### The biaxial strain in the (110) plane that brings SrLaGaO4 (I4mm) to a chosen minimum direct gap

Which biaxial strain in the (110) plane puts the minimum direct gap of SrLaGaO4 (I4mm) at 3.422 eV, allowing 0.005 eV either way? Runs with PBEsol in VASP 6.6.1 provide the answer. The calculations could be run only at 0, +0.5, +1 and +1.5 %.

We start at +0.5 %. The result is 3.455 eV. The result lies above the target. A second run, at +1 %, is needed to find the direction. It yields 3.419 eV. The value at +1 % is 3.419 eV, close enough to 3.422 eV. The whole search needed two runs.